The biaxial strain in the (001) plane needed for a given density of W2MoSi6 (C2/m)

The aim is to find the biaxial strain in the (001) plane that brings the density of W2MoSi6 (C2/m) to 9.32 g/cm³, to within 0.03 g/cm³. Each run is a calculation with PET-OMAD-S in UPET 0.3.1. Calculations are available only at -4.5, -3, -1.5 and 0 %.

A first run at 0 % yields 8.74 g/cm³.

The value found up to this point is too low. Stretching a crystal usually lowers its density, so the search moves to -1.5 %, where the result is 8.94 g/cm³.

On a straight line through the last two runs, the target falls at roughly -4.4 %. The next run is therefore at -4.5 %, which gives 9.32 g/cm³.

The target is reached within the tolerance, and the search finishes here.